Choosing from crystals with the rock-salt structure by effective hole mass

Which of 10 crystals with the rock-salt structure has an effective hole mass of 0.477 mₑ, within 0.060 mₑ? I calculated the effective hole mass for one candidate at a time, using SCAN in GPAW 26.7.0. Below is the band gap of each candidate, taken from earlier calculations.

```
candidate	band gap (eV)
CsF	6.0
InF	1.1
PbSe	0.5
MgS	3.5
TlF	2.3
BaTe	1.9
NaBr	5.0
SrS	2.9
PbTe	0.9
KCl	5.9
```

Earlier results for crystals with the rock-salt structure show that those with a larger band gap mostly have a larger effective hole mass. I used this to choose the candidates.

For KCl, the first candidate, the result is 1.679 mₑ. Too high. I moved to a smaller band gap with BaTe (1.9 eV), which gives 0.414 mₑ. The last two results give a linear estimate of about 2.1 eV for the band gap. Among the remaining candidates, TlF is nearest at 2.3 eV. It gives 0.491 mₑ. So this crystal is the one that was wanted, and no further candidates need to be checked.